The question is which biaxial strain in the (001) plane gives GaInSe2 (I222) a mean nearest-neighbour distance of 2.6693 Å, with a tolerance of 0.0010 Å. r2SCAN calculations in GPAW settle it. The available settings are -0.75, 0, +0.75 and +1.5 %. No other setting can be run.

The first run, at +1.5 %, gives 2.6866 Å. It is known that stretching a crystal usually moves its atoms apart. Because the current value is too high, the next run used 0 % and obtained 2.6695 Å. Since the result is within the tolerance, the search ends.